### Thickness of a film with (11-20) faces and the density of states near the Fermi level of HfMoN2 (P-6m2)

Target: a density of states near the Fermi level of 0.45 states/eV per atom ± 0.01 states/eV per atom for HfMoN2 (P-6m2), by adjusting the thickness of a film with (11-20) faces. Calculations: r2SCAN, VASP 6.6.1. Settings available for runs: 4.4, 5.9, 7.3 and 8.8 Å. Intermediate values are not covered.

We start at 4.4 Å and obtain 0.69 states/eV per atom.

5.9 Å is tried next and gives 0.63 states/eV per atom. It was the only direction left, because the first run used an extreme setting and its value was too high.

Still short of the target, so we continue in the same direction to 7.3 Å and get 0.55 states/eV per atom.

The direction was right, the step too short. At 8.8 Å, further on, the result is 0.45 states/eV per atom.

This is within the tolerance, so the search ends.